Adjusting biaxial strain in the (0001) plane to reach a target density for Sc2TiGeO6 (R3)

Calculations with PET-OMAD-S+D3(BJ) in UPET 0.3.1 are used to find the biaxial strain in the (0001) plane that gives Sc2TiGeO6 (R3) a density of 4.38 g/cm³, with a tolerance of 0.01 g/cm³. Runs are available at -1, 0, +1 and +2 % and at no intermediate or further settings.

At −1 %, the first calculation gives 4.48 g/cm³.
The result so far is too high. Since stretching a crystal usually lowers its density, the next run used +1 %, which gave 4.42 g/cm³.
The straight line through the two most recent results crosses the target at about +2.3 %. At +2 %, the nearest setting available, the result is 4.38 g/cm³.
The result is within the tolerance, which ends the search. In total, three runs were needed.